## A beginner's guide to choosing among films that contain niobium by density of states near the Fermi level

Using r2SCAN in the unnamed plane-wave code, we calculate the density of states near the Fermi level of one candidate at a time, looking among 13 films that contain niobium for one that gives 1.081 states/eV per atom within 0.030 states/eV per atom. From earlier calculations, we already know the mean nearest-neighbour distance of each candidate. They are listed here.

| candidate | crystal structure | film | mean nearest-neighbour distance (Å) |
|---|---|---|---|
| NbMo5(100) | P2/m | 8.3 Å | 2.58 |
| NbS(11-20) | NiAs type | 8.1 Å | 2.44 |
| NbPS(001) | Immm | 6.0 Å | 2.45 |
| Nb2SbC(11-20) | P6_3/mmc | 8.3 Å | 2.32 |
| NbWO4(010) | Cmmm | 3.5 Å | 1.96 |
| ZrTiNbN3(010) | Imm2 | 6.6 Å | 2.12 |
| Ta2NbC3(001) | Immm | 18.9 Å | 2.19 |
| TiNb3O8(010) | Cmmm | 10.4 Å | 1.94 |
| TiTaNbC3(11-20) | P3m1 | 7.7 Å | 2.12 |
| TiNbMo2(010) | Imm2 | 4.5 Å | 2.57 |
| Nb8Au(110) | I4/mmm | 13.7 Å | 2.80 |
| Ti5Nb(010) | Cm | 7.1 Å | 2.73 |
| TaNbC2(11-20) | P-6m2 | 7.4 Å | 2.08 |

A useful pattern from earlier results: among films that contain niobium, a larger mean nearest-neighbour distance mostly comes with a higher density of states near the Fermi level. We will use this as a guide.

Our first calculation is for NbPS(001), with a result of 0.343 states/eV per atom. Since the value falls short, we look for a larger mean nearest-neighbour distance. Nb8Au(110) has 2.80 Å, and its result is 1.092 states/eV per atom. This crystal matches the target closely enough, and the search is complete.